## Searching among crystals of three elements for a crystal with a chosen density

Target for this search: a density of 7.63 g/cm³, within 0.30 g/cm³, among 12 crystals of three elements. Candidates are calculated in turn with PBEsol in VASP. The table gives the known mean atomic mass of every candidate.

```
candidate,structure,mean atomic mass (u)
Ti3Co2Si3,Cmcm,43
Pt2SiO4,spinel,69
Mg8SiSn3,Pm-3m,48
Sn4Se3S,Imma,93
TiTa2Si6,C222,64
Fe2CoNi2,P4/m,58
Cu3AgO2,Cmce,55
TaSiGe,P4mm,94
InPd4Bi,P-6m2,125
SrFe2Bi2,I4/mmm,123
ZnBeS2,P6_3mc,35
BaZrSe3,P6_3/mmc,93
```

Guiding the choice is a rule from earlier results for crystals of three elements: a higher mean atomic mass mostly comes with a higher density. The first candidate is TaSiGe, with a density of 10.29 g/cm³. Since the result is too high, TiTa2Si6 is chosen next for its lower mean atomic mass of 64 u, and it gives 7.54 g/cm³. Being within the tolerance, this crystal concludes the search.